For K3Li3AsP (R3m), the biaxial strain in the (0001) plane is varied until the minimum direct gap is within 0.006 eV of 1.944 eV. The runs use HSE06@PBE in GPAW. All structures had previously been relaxed with PBEsol. The available settings are limited to -0.8, 0, +0.8 and +1.6 %.

The first run, at +1.6 %, gives 1.872 eV. Starting from an extreme setting gave a value that is too low. That leaves settings on one side only, and the next run, with 0 %, gives 1.928 eV. A straight line through the last two runs reaches the target at about −0.46 %. The nearest available setting is −0.8 %, which gives 1.956 eV. None of the available settings reaches 1.944 eV within the tolerance. The target lies between the results of the adjacent settings −0.8 % and 0 %, and −0.8 % is the closer of the two at 1.956 eV. Linear interpolation gives an estimate of about −0.46 %.